The task is to find, among 12 crystals that contain indium, the one with a volume per atom of 9.2 Å³ within 0.6 Å³. Calculations with PET-MAD-S 1.6+D3(BJ) in UPET 0.3.1 treat the candidates one by one. The following table lists the mean atomic mass of each candidate, which is already known.

\begin{tabular}{lr}
\hline
candidate & mean atomic mass (u) \\
\hline
Al2GaIn3N6 (Cm) & 46 \\
AlInAsP (Pmm2) & 62 \\
NbInF8 (Amm2) & 36 \\
Ga6In6Sb9AsP2 (P1) & 97 \\
InB7P4N4 (Pmm2) & 23 \\
ScAl2InN4 (R3m) & 34 \\
InN (zinc blende) & 64 \\
ScAlInN3 (Imm2) & 38 \\
ScGaIn2N4 (Cm) & 50 \\
ScInN2 (Pna2\_1) & 47 \\
Ga3InS4 (P3m1) & 57 \\
Al3InO6 (R3) & 29 \\
\hline
\end{tabular}

Earlier results for crystals that contain indium show that those with a higher mean atomic mass mostly have a larger volume per atom. This guides the choice of candidates.

Starting with ScAlInN3, the search obtains 10.6 Å³.

The result exceeds the target. The search moves to a lower mean atomic mass and takes ScAl2InN4 (34 u), which gives 10.0 Å³.

The value is too high, so Al3InO6, with a lower mean atomic mass of 29 u, comes next and gives 9.4 Å³.

This crystal is the one the search looks for, so the search stops here.